**Finding a target formation energy among crystals that contain lanthanum**

The question is which of 15 crystals that contain lanthanum has a formation energy of -3.149 eV/atom, within 0.100 eV/atom. The formation energy is calculated for one candidate at a time with r2SCAN in the unnamed code.

From earlier calculations, the following values of volume per atom are available for the candidates:

| candidate | volume per atom (Å³) |
|---|---|
| LaLuAl2O6 (R32) | 10.45 |
| La2SiGeO7 (Cm) | 15.26 |
| LaGa2Pd2 (I4/mmm) | 19.71 |
| La4SnPb3O4 (I4mm) | 24.07 |
| La7Co3 (P6_3mc) | 27.24 |
| KLaZr2O6 (Fm-3m) | 14.17 |
| La5As4P (Immm) | 29.44 |
| LaGa3 (Cu3Au type) | 22.02 |
| LaAgO2 (I4_1/amd) | 16.74 |
| LiLaZrTiO6 (P2/m) | 12.46 |
| ThLaZn4 (Pmma) | 21.96 |
| SrLaFe2O5 (P4/mmm) | 13.03 |
| La2Zr2O7 (Fd-3m) | 14.37 |
| LaAlSi2 (P-3m1) | 21.73 |
| La3Te2S (I4/mmm) | 31.48 |

For crystals that contain lanthanum, earlier results indicate that the formation energy is mostly higher when the volume per atom is larger. This trend was applied when selecting candidates.

The first candidate is LaLuAl2O6, for which -3.560 eV/atom is obtained.

With the result below the target, LiLaZrTiO6 is calculated next, as its volume per atom of 12.46 Å³ is larger. This yields -3.312 eV/atom.

The linear estimate from the last two results is a volume per atom of about 13.78 Å³. The remaining candidate nearest to that is KLaZr2O6, at 14.17 Å³, and it gave -3.380 eV/atom.

Against the rule of thumb, KLaZr2O6 led further from the target, which shows that more than the volume per atom matters. The search is continued nonetheless. With the result below the target, La2SiGeO7 is calculated next, as its volume per atom of 15.26 Å³ is larger. This yields -3.094 eV/atom.

This crystal matches the target of -3.149 eV/atom within the tolerance and is taken as the result of the search.